## Setting the mean nearest-neighbour distance of Zr3Hf2O10 (R-3m) through the pressure

The task is set for Zr3Hf2O10 (R-3m). At which pressure does its mean nearest-neighbour distance come to 2.1941 Å, within 0.0010 Å? Calculations with SevenNet-0+D3(BJ) in SevenNet are used to answer this. Calculations can be carried out at 0, 2.5, 5, 7.5 and 10 GPa, and at no other settings.

At 2.5 GPa, a first value of 2.1865 Å is obtained.

The present value is too low. The side to search is set by a known relation: pressure usually brings the atoms closer together. Accordingly 0 GPa is used. It yields 2.1939 Å. This is within the tolerance, and the search ends.